Target: a volume per atom of 13.282 Å³ for AlGa3In4N8 (P3m1), with a tolerance of 0.010 Å³. We vary the biaxial strain in the (11-20) plane and calculate each case with r2SCAN in VASP 6.6.1. Only -1.5, -1, -0.5 and 0 % are possible settings for a run here.

The first run, at 0 %, gives 13.368 Å³.
The current value is too high, and stretching a crystal usually gives it more volume. So the next run uses -0.5 %. The result is 13.288 Å³.
That is within the tolerance, so the search stops here.